Which of 16 crystals that contain gallium has a minimum direct gap of 3.573 eV, within 0.100 eV, is determined by calculating the minimum direct gap for one candidate at a time with LDA in GPAW 26.7.0. The table below lists the known mean atomic mass of each candidate.

\begin{tabular}{lrr}
\hline
candidate & structure & mean atomic mass (u) \\
\hline
Al3GaB2N6 & P3m1 & 21.36 \\
GaBP2 & P-6m2 & 35.62 \\
GaBiSO6 & P312 & 45.20 \\
LuGaO3 & R3m & 58.54 \\
Ga2S3 & R-3c & 47.13 \\
GaAlN2 & R3m & 31.18 \\
GaBiO3 & P6\_3/mmc & 65.34 \\
GaSb & zinc blende & 95.74 \\
AlGa3O6 & R3 & 33.21 \\
AlGaInAs3 & P3m1 & 72.72 \\
Al3GaSb4 & I-42m & 79.71 \\
NaGaTe2 & I-42d & 86.98 \\
LiGaBr4 & Cmmm & 66.05 \\
GaN & zinc blende & 41.87 \\
Ga2S3 & I4\_1md & 47.13 \\
AlGaBAs3 & P3m1 & 55.38 \\
\hline
\end{tabular}

The choice is guided by earlier results for crystals that contain gallium, in which a higher mean atomic mass mostly came with a smaller minimum direct gap. Calculation of the first candidate, GaBiO3, yields 1.719 eV. A lower mean atomic mass is sought because the last value is too low. The candidate GaAlN2 (31.18 u) is taken and gives 2.839 eV. As the last value lies below the target, Al3GaB2N6, with a lower mean atomic mass of 21.36 u, follows. It yields 3.640 eV. This is the crystal that was looked for. The search is concluded after three runs.